# Search over strain along [0001] under uniaxial stress for a target mean nearest-neighbour distance in LaYAl2O6 (R32)

Sought here is the strain along [0001] under uniaxial stress that gives LaYAl2O6 (R32) a mean nearest-neighbour distance of 1.9879 Å within 0.0004 Å. The values come from PBEsol in VASP. At settings other than -2, -1, 0, +1 and +2 %, no runs can be done.

Starting at +1 % yields 1.9852 Å. Next is +2 %, chosen because stretching a crystal usually moves its atoms apart and the value so far is too low. It gives 1.9877 Å. The target of 1.9879 Å is met within the tolerance, and the search is complete after two runs.